## Finding the biaxial strain in the (001) plane that gives ReW2 (Fmmm) a target volume per atom

This page tracks a search for the biaxial strain in the (001) plane that brings the volume per atom of ReW2 (Fmmm) to 15.200 Å³ within 0.030 Å³, with each run done in VASP at the PBEsol level. Because runs can only be done at -1, 0, +1 and +2 %, the question has to be settled at one of these settings.

The first run, at +1 %, gives 15.524 Å³. Our current value is too high. Physics points the way here: stretching a crystal usually gives it more volume. Following that, we moved to −1 % and obtained 15.183 Å³.

That is close enough to the target of 15.200 Å³, and no further runs are needed. If we interpolate between the runs, the value would be exactly 15.200 Å³ at roughly −0.90 %.